We look for the pressure that brings the density of TaCoRhRu (Pmmm) to 13.379 g/cm³, allowing a deviation of 0.020 g/cm³. Each run uses PBE in VASP 6.6.1. Keep in mind that the crystal can be computed at 0, 2.5, 5 and 7.5 GPa only.

A first run is made at 0 GPa, and it gives 13.246 g/cm³.

It is known that pressure raises the density. Since the value so far is too low, this points the search toward 5 GPa, and that setting gives 13.492 g/cm³.

The linear estimate from the last two runs is about 2.7 GPa. The closest setting we can use is 2.5 GPa, and there the result is 13.371 g/cm³.

This is within the tolerance of the target, so the search ends here.